Finding the thickness of a film with (001) faces that gives SiO2 (rutile) a chosen ionisation energy

What thickness of a film with (001) faces gives SiO2 (rutile) an ionisation energy of 6.72 eV, within 0.02 eV? PBE calculations in VASP provide the answer. Calculations are available only at 4, 8.1, 12.1 and 16.2 Å.

The first run, at 4 Å, gives 7.01 eV. At the first setting, which lies at one end of those available, the value is too high. It follows that the next candidate is 12.1 Å. This run gives 6.71 eV. The search therefore ends, since the result is within the tolerance.